To find the shear strain between [0001] and [11-20] at which Si3Ge3N8 (R3) attains a minimum direct gap of 4.705 eV, within 0.003 eV, we performed a series of HSE06@PBE calculations with GPAW 26.7.0. The geometries underlying these results were relaxed with PBEsol in a preceding step. Since runs are possible only at 0, +1.5, +3 and +4.5 %, the answer is restricted to these values.

The first calculation, at +1.5 %, gives 4.697 eV. The result lies below the target. Because one run alone does not indicate the direction of change, we carried out a second calculation at 0 %, which yields 4.705 eV. The result is thus within the tolerance, and the search concluded after two runs in total.